The task is to find, among 10 sheets that contain bismuth, a crystal whose ionisation energy is 5.331 eV within 0.080 eV. Each candidate is calculated in turn with HSE06, using VASP. The geometries are those obtained by relaxing each crystal with PBE+D3(BJ).

Previous calculations supply the band gap for all candidates. They are collected in the following table.

```
candidate                                form  band gap (eV)
BiSb3Te6                             2 layers            0.7
Bi3SbTe3Se3                          2 layers            0.7
Bi4Te3Se3                            2 layers            0.9
MnBi2Te4                             2 layers            1.0
Bi2Se2S                              2 layers            1.0
Bi4Te5Se                             2 layers            0.8
Al2Cu2Bi2S3Cl8                       2 layers            2.3
BiSb3Te2Se4                      single layer            1.3
Bi2Se3          parallel, Se over a deeper Se            0.9
BiI3                             single layer            3.3
```

Guide for the search: in earlier results for sheets that contain bismuth, a larger band gap mostly came with a higher ionisation energy.

Starting with Bi4Te3Se3, the ionisation energy comes out as 5.542 eV. The result is too high. With a smaller band gap of 0.7 eV, BiSb3Te6 is next and gives 4.877 eV. Joining the last two results by a straight line gives a band gap of about 0.8 eV. Among those left, Bi4Te5Se, at 0.8 eV, is nearest. Its result is 5.297 eV. The match is within the tolerance, so the search over crystals is complete.